Target transverse speed of sound within crystals of space group I4/mmm

Task: among 11 crystals of space group I4/mmm, find one with a transverse speed of sound of 0.97 km/s to within 0.10 km/s. Candidates are calculated one after another with PET-MAD-S 1.6 in UPET 0.3.1.

For a start, here is the mean nearest-neighbour distance of each candidate from earlier calculations.

| candidate | mean nearest-neighbour distance (Å) |
|---|---|
| Pb4CI4 | 2.989 |
| TiMo2 | 2.709 |
| SnPb4Te5 | 3.239 |
| Na2Ga3 | 2.735 |
| V3Pd2 | 2.576 |
| Li2InPb | 2.970 |
| NaLi2Si | 2.812 |
| Li4AgCl5 | 2.532 |
| Ta2Mo5 | 2.742 |
| Al4CuMo | 2.580 |
| RbI3 | 3.414 |

In earlier results for crystals of space group I4/mmm, those with a larger mean nearest-neighbour distance mostly showed a lower transverse speed of sound. So we lean on the mean nearest-neighbour distance when choosing. The first run is Na2Ga3, giving 1.80 km/s. Too high, so we chose Pb4CI4, with a larger mean nearest-neighbour distance of 2.989 Å. It gives 1.08 km/s. The last result is above the target, so the search moves to a larger mean nearest-neighbour distance. SnPb4Te5, with 3.239 Å, gives 1.63 km/s. The result for SnPb4Te5 goes against the guide, so there is more at play than mean nearest-neighbour distance. We keep going. Since the value exceeds the target, the next candidate is RbI3, whose mean nearest-neighbour distance is larger at 3.414 Å. Its result is 0.97 km/s. This is the crystal we were looking for, found after four runs.